### Search over share of C replaced by Ge for a chosen density in SnC (zinc blende)

The question is which share of C replaced by Ge gives SnC (zinc blende) a density of 6.72 g/cm³, within 0.06 g/cm³. It is answered by calculations with r2SCAN, carried out in VASP 6.6.1. Calculations are available only at the following settings: 0, 25, 50, 75 and 100 %.

Starting at 75 %, the result is 5.81 g/cm³. This is too low, and one run does not show which way to move, so a second run is made at 100 %. It gives 5.52 g/cm³. That moved away from the target, so the search turns to 25 %, on the opposite side, which gives 6.40 g/cm³. The change was in the right direction but too small. Going on to 0 % gives 6.74 g/cm³. This is within the tolerance, and the search ends after four runs.